### Adjustment of biaxial strain in the (0001) plane to obtain a given volume per atom in TiSi7C8 (P3m1)

Calculations with LDA in GPAW are used to identify the biaxial strain in the (0001) plane that brings the volume per atom of TiSi7C8 (P3m1) to 10.190 Å³, within 0.040 Å³. The set of permitted settings comprises -4.5, -3, -1.5 and 0 % and nothing beyond these.

The starting point is 0 %, which gives 10.480 Å³. It is known that stretching a crystal usually gives it more volume. As the value at this stage is too high, the search proceeds to -1.5 %, which gives 10.214 Å³. With this result the target of 10.190 Å³ is met within the tolerance, and the search is complete.